Calculations with PET-OMat-S in UPET are run on 10 crystals that contain copper, one after the other, until one has an elastic constant C11 of 233.01 GPa within 7.00 GPa. For each candidate, the volume per atom from earlier calculations is shown in the table.

```
candidate      structure  volume per atom (Å³)
LiAl2CuPd4          R-3m                  13.8
Cu4Pt               R-3m                  12.8
CoCu5Ag2            P3m1                  13.4
Al2Cu             I4/mmm                  14.5
CuW2            fluorite                  16.4
Al2CoCu           I4/mmm                  12.4
MgCuSn      half-Heusler                  20.2
CuAgSn2            P-3m1                  21.8
CoCu2           fluorite                  13.8
Ca2GaCuSe4         I-42m                  28.7
```

Earlier results for crystals that contain copper show that those with a larger volume per atom mostly have a lower elastic constant C11. This guides the choice.

The first candidate is Ca2GaCuSe4. Its elastic constant C11 comes out at 46.63 GPa. To bring the value up, a crystal with a smaller volume per atom is chosen. This is CuW2 (16.4 Å³), which gives 230.50 GPa. This crystal matches the target. No further candidates are needed.